How we set the band gap of MgZn2CdS4 (P3m1) by changing the strain along [0001] under uniaxial stress

We used the unnamed code with PBEsol to work out which strain along [0001] under uniaxial stress gave MgZn2CdS4 (P3m1) a band gap of 1.69 eV, allowing 0.01 eV either way. Only the settings -3, -1.5, 0, +1.5 and +3 % are admissible for the calculations.

At 0 %, the starting point, the calculation gave 1.61 eV.

Since the result was too low and one run said nothing about the direction, the next run went at -3 %. It came out at 1.69 eV. This result was close enough to the target of 1.69 eV, and the search ended after two runs.